The maximum zone-centre phonon frequency without LO shift of crystals of space group R3m: picking a crystal that meets a target

We are looking for a maximum zone-centre phonon frequency without LO shift of 710.2 cm⁻¹, within 30.0 cm⁻¹, among 10 crystals of space group R3m. The maximum zone-centre phonon frequency without LO shift is calculated for one crystal at a time, with r2SCAN+rVV10 in VASP. From earlier calculations we already know the volume per atom of every candidate:

```
candidate  volume per atom (Å³)
MoSe2                    20.701
ScSbTeSe2                27.356
HgSnS2                   25.854
NbSiC2                   12.697
MoTeSe                   23.070
GeBi2Te4                 32.696
GeSb2Se4                 25.974
MoS2                     18.008
GaBAsP                   16.836
SiSnC2                   13.588
```

To choose the next candidate, we use a trend from earlier results for crystals of space group R3m: where the volume per atom is larger, the maximum zone-centre phonon frequency without LO shift is mostly lower. First up is MoSe2, with a result of 351.8 cm⁻¹. Being below the target, the result points to a smaller volume per atom. For SiSnC2 (volume per atom 13.588 Å³), the calculation gave 875.7 cm⁻¹. Drawing a straight line through the last two points, we expect the target near a volume per atom of 15.835 Å³. The closest candidate left is GaBAsP, at 16.836 Å³. Its result is 718.5 cm⁻¹. This crystal meets the target, and we have found it after three runs.